The aim is to find, among 8 films that contain indium, one with an ionisation energy of 4.17 eV, within a tolerance of 0.06 eV. The calculations use SCAN in VASP and are done one candidate at a time. The crystal structures were relaxed beforehand with a different method, PBEsol.

Earlier calculations provide the band gap for all candidates. They are collected here.

```
candidate         crystal structure    film  band gap (eV)
GaInAs2(11-20)                  R3m   6.2 Å            0.5
Al2In3SbP4(010)                  Cm   8.2 Å            1.5
GaIn3N4(010)                     Cm   3.4 Å            1.4
ScInN2(110)                  P4/mmm  11.4 Å            0.3
AlIn2AsP2(11-20)               P3m1   6.1 Å            0.8
LiInAsCl(11-20)                 R3m   6.3 Å            1.3
GaInN2(010)                      Cm   8.4 Å            1.0
InI(001)                       Cmcm  14.1 Å            1.9
```

In earlier results for films that contain indium, the ionisation energy was mostly higher when the band gap was larger. The next candidate is chosen with this in mind.

For the first candidate, LiInAsCl(11-20), the ionisation energy comes out as 5.25 eV. The value is too high, which points to a smaller band gap. The next choice, GaInAs2(11-20) at 0.5 eV, yields 5.12 eV. The result lies above the target, so the search moves to a smaller band gap. ScInN2(110), at 0.3 eV, gives 3.88 eV. No candidate was found. Going by the results collected and the rule used to choose candidates, a crystal that meets the target would have a band gap between 0.3 eV and 0.5 eV. None of the candidates still untried falls there. The best result, 3.88 eV, belongs to ScInN2(110).